Calculations with r2SCAN in VASP 6.6.1 are used to find the biaxial strain in the (001) plane at which the density of Ru3WO8 (P2/m) equals 7.87 g/cm³ within 0.01 g/cm³. Only the settings 0, +1.5, +3 and +4.5 % are available for calculation, and no values in between can be run.

The first run, at +3 %, gives 7.82 g/cm³.

It is known that stretching a crystal usually lowers its density. Because the current value is too low, the next run used +1.5 % and obtained 7.87 g/cm³. That result is within the tolerance, and the search stops after two runs.